**Screening crystals that contain molybdenum by band gap**

The search looks among 10 crystals that contain molybdenum for one with a band gap of 3.35 eV ± 0.10 eV. Candidates are calculated one by one with r2SCANh in VASP 6.6.1. All calculations used structures relaxed beforehand with PBE+D3(BJ).

The mean atomic mass of each candidate is known in advance:

<table>
<tr><th>candidate</th><th>mean atomic mass (u)</th></tr>
<tr><td>WMoSe4 (P-6m2)</td><td>99.28</td></tr>
<tr><td>MoGeN2F4 (Amm2)</td><td>34.07</td></tr>
<tr><td>TiMoN2F4 (Amm2)</td><td>30.98</td></tr>
<tr><td>MoO3 (Ama2)</td><td>35.99</td></tr>
<tr><td>Mo4Te2Se3S3 (P3m1)</td><td>81.01</td></tr>
<tr><td>MoTeSe (P-6m2)</td><td>100.84</td></tr>
<tr><td>MoTeSe (P3m1)</td><td>100.84</td></tr>
<tr><td>MoS2 (R3m)</td><td>53.36</td></tr>
<tr><td>MoSeS (P3m1)</td><td>68.99</td></tr>
<tr><td>MoSeS (P-3m1)</td><td>68.99</td></tr>
</table>

Among crystals that contain molybdenum, a higher mean atomic mass has mostly gone with a smaller band gap in earlier results, and the search uses this as a guide.

The first candidate is MoS2, with a band gap of 1.36 eV. Since the value is below the target, the next candidate has a lower mean atomic mass: MoGeN2F4 at 34.07 u, giving 3.74 eV. A linear estimate from the last two results points to a mean atomic mass near 37.23 u. The closest remaining candidate is MoO3, at 35.99 u, with 3.29 eV. This is the crystal the search was looking for.